Finding the pressure that gives BaCaTiNbO6 (P4mm) a chosen lattice parameter c

The question is which pressure brings the lattice parameter c of BaCaTiNbO6 (P4mm) to 7.826 Å, within 0.010 Å. Calculations with PBE in Quantum ESPRESSO answer it. Runs are possible only at 0, 5, 10 and 15 GPa.

At 0 GPa, the first result is 8.047 Å. The value so far is too high. It is known that pressure usually shortens the lattice parameters. This points to 5 GPa. The run there gave 7.964 Å. A straight line through the last two results points to roughly 13.3 GPa. The next run uses 15 GPa, the nearest setting. It yields 7.828 Å. This is within the tolerance. The search ends.